## Search among crystals that contain indium for a specified effective hole mass

Calculations with r2SCAN in GPAW were performed for one candidate at a time, in order to identify among 9 crystals that contain indium one whose effective hole mass is 1.19 mₑ, within 0.01 mₑ. The structures used had been relaxed beforehand with PBE+D3(BJ).

The candidates are listed below together with their minimum direct gap, as determined in earlier calculations.

| candidate | structure | minimum direct gap (eV) |
|---|---|---|
| Ga3InS4 | P3m1 | 1.73 |
| GaInS2 | P6_3mc | 1.41 |
| InTe | R3m | 0.60 |
| In4SeS3 | P3m1 | 1.06 |
| Ga2In2Se3S | P3m1 | 1.01 |
| GaInS2 | P-6m2 | 1.45 |
| Ga4In4Se7S | P3m1 | 0.89 |
| Ga3InSe4 | P3m1 | 1.07 |
| LiInBr4 | Cmmm | 2.01 |

The selection was guided by earlier results for crystals that contain indium, in which a larger minimum direct gap is mostly accompanied by a larger effective hole mass.

First, Ga2In2Se3S was calculated, yielding an effective hole mass of 0.26 mₑ. As the value fell short of the target, LiInBr4, whose minimum direct gap is larger at 2.01 eV, was calculated next and gave 1.19 mₑ. This crystal is thus the one that was looked for, and no further candidates were calculated.